So, for BeGeP2 (I-42d), we're looking for the strain along [001] under uniaxial stress where the mean nearest-neighbour distance comes out at 2.2017 Å, within 0.0010 Å. Each run is an SCAN calculation in GPAW. Here the choice is fixed in advance: a run is possible at -3, -1.5, 0, +1.5 and +3 % and at no other setting.

Starting with +1.5 %, the result is 2.2176 Å. With the value too high, and given that stretching a crystal usually moves its atoms apart, the next setting to try is -1.5 %. It gives 2.2061 Å. Put a straight line through the last two results and it crosses the target around -2.6 %. The closest setting on offer is -3 %, which gives 2.2013 Å. That is within the tolerance, so we stop.